**Selecting among crystals that contain titanium by minimum direct gap**

The aim here is to find which of 11 crystals that contain titanium has a minimum direct gap of 3.475 eV within 0.100 eV, calculating the minimum direct gap with r2SCAN+rVV10 in VASP 6.6.1 for one candidate at a time.

The following table gathers the volume per atom of the candidates, taken from earlier calculations.

| candidate | volume per atom (Å³) |
|---|---|
| TiO2 (Pbcn) | 10.204 |
| Ba2TiPbO6 (P4/mmm) | 14.094 |
| Hf2TiS6 (P-31m) | 21.297 |
| TiSnS4 (P-3m1) | 21.242 |
| TiSiO4 (F-43m) | 20.470 |
| HfTiS4 (P3m1) | 21.134 |
| SrTiO3 (R3m) | 11.917 |
| Ba2TiSnO6 (Fm-3m) | 13.313 |
| Y2Ti2O7 (Fd-3m) | 11.655 |
| TiNiGe (half-Heusler) | 14.720 |
| MgTiN2 (R-3m) | 9.726 |

Among crystals that contain titanium, a larger volume per atom has mostly gone along with a smaller minimum direct gap in earlier results, which served as a guide in this search. For Hf2TiS6, the first candidate, the calculated minimum direct gap is 1.334 eV. The value is too low, which points to a crystal with a smaller volume per atom, and Ba2TiSnO6, whose volume per atom is 13.313 Å³, yields 3.459 eV. That matches 3.475 eV within the tolerance, so this crystal is the one being looked for.